Which of the 12 crystals of space group R-3m that contain copper has a density of states near the Fermi level of 0.386 states/eV per atom, give or take 0.030 states/eV per atom? I checked one candidate at a time with PBE calculations in Quantum ESPRESSO. I have listed the volume per atom for every candidate below, as known from earlier calculations.

| candidate | volume per atom (Å³) |
|---|---|
| ZrCuN2 | 11.140 |
| Co3Ni3Cu2 | 11.229 |
| MnCuS2 | 15.491 |
| AlCu2Ag | 14.064 |
| Ni4CuAgSn2 | 14.146 |
| MnCuSe2 | 18.041 |
| InCu3O2 | 16.414 |
| Al4Cu | 15.373 |
| Al2Co2Cu | 12.751 |
| Zn2Cu3 | 12.830 |
| Mn3Cu2O5 | 10.376 |
| MnCuTe2 | 22.256 |

Among crystals of space group R-3m that contain copper, a larger volume per atom has mostly gone with a lower density of states near the Fermi level in earlier results. That steered which candidate I picked next. I started with Ni4CuAgSn2, which gave 0.557 states/eV per atom. The value was above the target. Going to a larger volume per atom meant MnCuS2, at 15.491 Å³, which gave 0.281 states/eV per atom. Drawing a straight line through the last two points suggests a volume per atom of roughly 14.979 Å³. The closest remaining candidate is Al4Cu, at 15.373 Å³, which gave 0.374 states/eV per atom. Since this is within the tolerance, this crystal is the answer, found after three runs.